## Films that contain aluminium: screening by electron affinity

For 9 films that contain aluminium, the question is which one has an electron affinity of 3.41 eV within 0.05 eV. Runs use PBE with GPAW 26.7.0, one crystal at a time.

For each candidate, the band gap is known from earlier calculations:

| candidate | crystal structure | film | band gap (eV) |
|---|---|---|---|
| AlBiO3(100) | C2/m | 11.8 Å | 2.47 |
| CsAlBr4(001) | Pnma | 15.4 Å | 4.14 |
| Al2GaP3(100) | I-4m2 | 3.9 Å | 2.18 |
| Al4N3F3(100) | C2 | 12.3 Å | 1.53 |
| Al2AsP(100) | P-4m2 | 17.9 Å | 1.00 |
| NaLiAl2S4(11-20) | P3m1 | 5.8 Å | 1.92 |
| AlInO3(100) | C2/m | 6.4 Å | 2.50 |
| AlIn4P5(100) | Imm2 | 6.2 Å | 0.77 |
| AlGa4As5(010) | Cm | 8.2 Å | 1.11 |

The candidates are films that contain aluminium. Earlier results for films that contain aluminium indicate that a larger band gap mostly comes with a smaller electron affinity, and this guides which candidate is tried.

Starting with CsAlBr4(001), the calculated electron affinity is 2.87 eV. Too low: the search moves to a smaller band gap, choosing AlBiO3(100) (2.47 eV). The result is 3.42 eV. The value lies within the tolerance, so this crystal is the answer to the search.